**Screening crystals that contain potassium by effective electron mass**

To identify, among 11 crystals that contain potassium, a crystal with an effective electron mass of 0.437 mₑ to within 0.020 mₑ, PBE calculations in Quantum ESPRESSO 7.5 are carried out for one candidate after another. Earlier calculations give the minimum direct gap of each candidate, as listed in the table below.

```
candidate                  minimum direct gap (eV)
K4LiInF8 (C2/m)                              4.127
KCa4AsO3 (P-6m2)                             1.617
KBe2BCl2O3 (R32)                             5.723
K3IO (Pm-3m)                                 1.038
RbKCd2F6 (Fm-3m)                             3.057
KBaI3 (R-3)                                  4.109
KCdCl3 (cubic perovskite)                    2.395
KNa7B4O10 (P1)                               3.708
KNbO3 (R3m)                                  3.356
KYF4 (R-3m)                                  7.182
K3Cd2Cl7 (I4/mmm)                            2.825
```

The choice is guided by earlier results for crystals that contain potassium, in which the effective electron mass is mostly larger where the minimum direct gap is larger.

1. First in line is KNbO3, with a calculated effective electron mass of 0.907 mₑ.
2. To lower the result, a candidate with a smaller minimum direct gap is needed, and K3IO (1.038 eV) is calculated next, giving 0.321 mₑ.
3. A linear estimate places the target at a minimum direct gap of about 1.497 eV, and the remaining candidate nearest to it is KCa4AsO3, whose minimum direct gap is 1.617 eV. Its result is 0.386 mₑ.
4. Joining the last two results by a straight line suggests a minimum direct gap near 2.071 eV. Among those left, KCdCl3 (2.395 eV) is the nearest and gives 0.248 mₑ.
5. With KCdCl3, the value has moved in the wrong direction, so factors other than the minimum direct gap must play a part. The search goes on. The next candidate, RbKCd2F6, has a larger minimum direct gap, namely 3.057 eV, since the last result was too low. Its value is 0.442 mₑ.

This crystal therefore meets the requirement, and the search is complete.